## The biaxial strain in the (0001) plane at which Mo4Se5S3 (P3m1) reaches the wanted density

You wanted to know what biaxial strain in the (0001) plane brings the density of Mo4Se5S3 (P3m1) to 6.38 g/cm³, give or take 0.02 g/cm³. I ran PBE+D3(BJ) calculations in GPAW to find out. The calculations can only be run at -1.6, -0.8, 0, +0.8 and +1.6 %.

To begin with I did a run at 0 % and got 6.46 g/cm³.

Because stretching a crystal usually lowers its density, a value that is too high tells you which side of the range to search. I therefore went to +1.6 % and got 6.30 g/cm³.

Going by a straight line through the two most recent runs, the target should lie near +0.80 %. I used the nearest available setting, +0.8 %, which gave 6.38 g/cm³.

That falls within the tolerance, so no further runs were needed.